We look for the biaxial strain in the (001) plane that gives FeCo3Pt4 (P-4m2) a mean nearest-neighbour distance of 2.616 Å, within 0.001 Å. Each run is a MACE-MPA-0 calculation in MACE 0.3.16. The available settings are -0.75, 0, +0.75 and +1.5 %. No other values can be used.

We start at 0 %. The result is 2.611 Å. The value so far is too low. Since stretching a crystal usually moves its atoms apart, we move to +1.5 %. It gives 2.620 Å.

A linear estimate from the last two runs gives about +0.83 %. The nearest setting available is +0.75 %. There we get 2.616 Å. This lies within the tolerance. The search took three runs.